The question here is at which pressure the elastic constant C11 of KZnF3 (cubic perovskite) reaches 160.7 GPa, within 5.0 GPa. We answer it with PBEsol calculations in VASP 6.6.1. Keep in mind that runs are possible only at 0, 3, 6 and 12 GPa, and at no other setting.

We begin at 0 GPa, which gives 138.4 GPa. Since the first run sat at one end of the range and its value was already too low, there is only one direction left to go. So we move to 3 GPa, which gives 162.7 GPa. Close enough, so no further runs are needed. Between the runs, we can interpolate: exactly 160.7 GPa would come at about 2.75 GPa.